A target ionisation energy among films with (100) faces

Calculations with revPBE in GPAW 26.7.0 are run on one candidate at a time to find which of 11 films with (100) faces has an ionisation energy of 5.363 eV, within 0.100 eV. Before the calculations, the structures were relaxed using PBE.

Earlier calculations supply the band gap for the candidates, tabulated here.

```
candidate	crystal structure	film	band gap (eV)
Al4Ga2Sb3As3(100)	–	8 Å, Sb at the surface	0.63
Mg3ZnO4(100)	I4/mmm	10.7 Å	2.35
Si4GeSn(100)	Imm2	8.1 Å, H-capped	0.98
MgSiO3(100)	C2/m	18.8 Å	4.51
TiO2(100)	Pbcn	4.6 Å	3.12
Al4GaAs2P3(100)	Imm2	4.0 Å	2.16
SnPb4Te4Se(100)	Imm2	9.1 Å	0.78
MgSiN2(100)	Pna2_1	13.3 Å	2.26
Pb5Te2Se3(100)	C2/m	19.4 Å	0.62
Ga4SbAsP2(100)	–	8 Å, Sb at the surface	1.47
HfO2(100)	Pca2_1	5.3 Å	4.21
```

Earlier results suggest that, within films with (100) faces, the ionisation energy is mostly higher where the band gap is larger. This informs the next choice.

The first candidate is TiO2(100), with an ionisation energy of 7.779 eV.

That is too high. The next candidate has a smaller band gap: Pb5Te2Se3(100) (0.62 eV), which gives 4.352 eV.

By a linear estimate, the target corresponds to a band gap of about 1.36 eV. Of the remaining candidates, Ga4SbAsP2(100) is closest at 1.47 eV. Its result is 5.104 eV.

Drawing a straight line through the last two points gives a band gap of roughly 1.76 eV. Nearest among the rest is Al4GaAs2P3(100) (2.16 eV), yielding 5.723 eV.

Search closed without a match. On the results so far and the rule guiding the search, the wanted crystal should have a band gap between 1.47 eV and 2.16 eV, but none of the untried candidates falls within that range. The nearest result was that of Ga4SbAsP2(100), at 5.104 eV.